The question is which of 9 point defects in crystals that contain gallium reaches a change in volume per atom of 0.6 %, to within 0.1 %. Each candidate is calculated separately with GFN1-xTB, using tblite.

The following table gives the distance to the site's neighbours of the candidates, taken from earlier calculations.

```
candidate    crystal structure                      defect  mean distance to neighbours (Å)
Ga2InAs2P                 P3m1  Cd-doped, cell of 24 atoms                            2.643
Al5Ga3As8                 P3m1  Zn-doped, cell of 48 atoms                            2.544
Al3Ga3AsP5                  Cm  Zn-doped, cell of 24 atoms                            2.519
Ga4SnO8                   C2/m  Al-doped, cell of 26 atoms                            1.796
Ga8SbAs7                   R3m  Pb-doped, cell of 48 atoms                            2.795
Al2Ga3As4P                 R3m                     6.25% S                            2.474
Al2GaInP4                  R3m  Se-doped, cell of 32 atoms                            2.554
Al2Ga2SbAs3              P-4m2  Se-doped, cell of 32 atoms                            2.452
Al2GaAsP2                I-4m2                      25% Pb                            2.784
```

To decide which candidate to try, we use what is known about point defects in crystals that contain gallium. Earlier results show that those with a larger distance to the site's neighbours mostly have a larger change in volume per atom.

1. The first candidate is Al-doped Ga4SnO8. Its change in volume per atom comes out as -0.6 %.
2. The result is below the target. The next choice is a crystal with a larger distance to the site's neighbours: Se-doped Al2Ga2SbAs3, at 2.452 Å. It gives 0.7 %.

The value is within the tolerance. This crystal is therefore the one sought, and the search ends after two runs.